Here the pressure is varied until the density of MoSiC2 (P-4m2) comes to 5.280 g/cm³, allowing 0.009 g/cm³ either way. Each run is a TPSS calculation in VASP. The set of settings is fixed at 0, 2.5, 5 and 7.5 GPa, and runs outside that set are not possible.

I started at 0 GPa, which gives 5.218 g/cm³.

Here it helps to recall that pressure raises the density. The value is currently too low, so the next run uses 2.5 GPa and gives 5.280 g/cm³.

That falls within the tolerance around the target, which ends the search.